**Finding the strain along [100] under uniaxial stress that gives CoNiCu2 (Pmm2) a target volume per atom**

At which strain along [100] under uniaxial stress does the volume per atom of CoNiCu2 (Pmm2) come to 11.473 Å³, within 0.007 Å³? We answer this with EAM calculations in LAMMPS 22 Jul 2025. Runs are available at -1, 0, +1 and +2 % and at no other setting.

Our first run uses 0 % and returns 11.423 Å³. With the value too low, the study turns to the side that the physics favours, because stretching a crystal usually gives it more volume. It runs +2 % and obtains 11.515 Å³.

Drawing a straight line through the last two results places the target near +1.1 %. We take +1 %, the nearest setting we can use, and obtain 11.469 Å³. With this the search reaches 11.473 Å³ within the tolerance and stops.